The task is to determine the biaxial strain in the (010) plane at which the minimum direct gap of SiO2 (C2/c) reaches 7.396 eV, within 0.010 eV. This is addressed by calculations with HSE06 in VASP. All crystal structures had been relaxed with PBE before the present calculations were made. Calculations are available only at the following settings: -1.6, -0.8, 0, +0.8 and +1.6 %.

The first run, at -1.6 %, gives 7.442 eV. The opening run was placed at the end of the range and returned a value above the target. This leaves candidate settings on one side only. The run at -0.8 % follows and yields 7.391 eV. The result agrees with the target of 7.396 eV within the tolerance, so no further runs are needed.